Which of 12 crystals that contain oxygen has a Debye temperature of 973 K within 20 K? To answer this, the Debye temperature was calculated candidate by candidate using r2SCAN+D3(BJ)-ATM in the unnamed plane-wave code.

For each candidate, the volume per atom is available from earlier calculations and is given in the following table.

\begin{tabular}{lr}
\hline
candidate & volume per atom (Å³) \\
\hline
Mg2SnO4 (spinel) & 11.2 \\
AlInO3 (R3c) & 10.1 \\
ZrSi3O8 (P2/m) & 8.9 \\
ScAlO3 (R3c) & 9.7 \\
Ba2NbAlO6 (P4/mmm) & 12.8 \\
TiSiO4 (F-43m) & 20.4 \\
GeO2 (rutile) & 9.3 \\
Al2O3 (R-3c) & 8.4 \\
MgZn3Cd2O6 (P31m) & 13.1 \\
ZrHfO4 (Cmmm) & 12.7 \\
KLaHf2O6 (P4/mmm) & 13.8 \\
ScInO3 (R3c) & 12.2 \\
\hline
\end{tabular}

Earlier results for crystals that contain oxygen show that those with a larger volume per atom mostly have a lower Debye temperature. This trend guided the choice of candidates. Starting with ScAlO3, the Debye temperature comes out as 808 K. This is below the target, so a crystal with a smaller volume per atom was chosen next: Al2O3, whose volume per atom is 8.4 Å³. It gives 1047 K. Linear estimate: a volume per atom of about 8.8 Å³. Nearest remaining candidate: ZrSi3O8, with 8.9 Å³. Result: 962 K. The result matches the target of 973 K within the tolerance, so this is the crystal sought.